This section determines the pressure at which InSb (zinc blende) attains a lattice parameter a of 6.475 Å, with a tolerance of 0.007 Å. All runs use PBEsol in VASP 6.6.1. Calculations can be run only at the settings 0, 1, 2 and 3 GPa.

The first run, at 0 GPa, gives 6.523 Å. At this stage the value is too high. Because pressure usually shortens the lattice parameters, the search moves to 1 GPa. The result is 6.474 Å. With this result the target is met within the tolerance. In total the search took two runs. By interpolation, a value of precisely 6.475 Å corresponds to about 0.98 GPa.